Searching crystals that contain niobium for a set density of states near the Fermi level

Among 9 crystals that contain niobium, the aim was a density of states near the Fermi level of 0.259 states/eV per atom to within 0.010 states/eV per atom. Each candidate was calculated in turn with rSCAN in GPAW 26.7.0. Before these calculations, the crystal structures were relaxed with PBE.

Below is the mean atomic mass of each candidate, which was known before the search.

| candidate | structure | mean atomic mass (u) |
|---|---|---|
| HfTa3NbC5 | Imm2 | 87.43 |
| NbW2Si6 | C2/m | 69.90 |
| ZrNbCN | P4/mmm | 52.54 |
| HfTaNbC3 | I4mm | 81.40 |
| RbNbF3 | cubic perovskite | 47.07 |
| NbSiC2 | P6_3mc | 36.25 |
| Ti3NbSi2Ge2 | Pmmm | 54.74 |
| NbN | WC type | 53.46 |
| NbC | zinc blende | 52.46 |

For crystals that contain niobium, a higher mean atomic mass had mostly come with a lower density of states near the Fermi level in earlier results, so the search followed that trend.

1. The search began with ZrNbCN, at 0.359 states/eV per atom.
2. The result was above the target, so Ti3NbSi2Ge2 came next, at a higher mean atomic mass of 54.74 u. It gave 0.540 states/eV per atom.
3. The result for Ti3NbSi2Ge2 moved away from the target, against the rule of thumb, so the mean atomic mass was not all that counted. The search went on. Since the result was too high, we chose NbW2Si6, with a higher mean atomic mass of 69.90 u. It gave 0.262 states/eV per atom.

NbW2Si6 met the target with 0.262 states/eV per atom, after three runs.